Calculations with PBEsol, run in SIESTA 5.4.2, are used to find the biaxial strain in the (001) plane that gives BaTiO3 (cubic perovskite) a minimum direct gap of 1.709 eV within 0.007 eV. The structures used were those relaxed previously with PBE, a separate method. Only the settings 0, +1, +2 and +3 % are available for runs.

Starting at 0 %, the result is 1.841 eV. The first value, obtained at the extreme setting, exceeds the target. Only one side is left open, and the next run, with +1 %, gives 1.795 eV. By a linear estimate from the last two runs, the target lies near +2.9 %. The closest available setting, +3 %, gives 1.709 eV. This is within the tolerance, and the search ends here.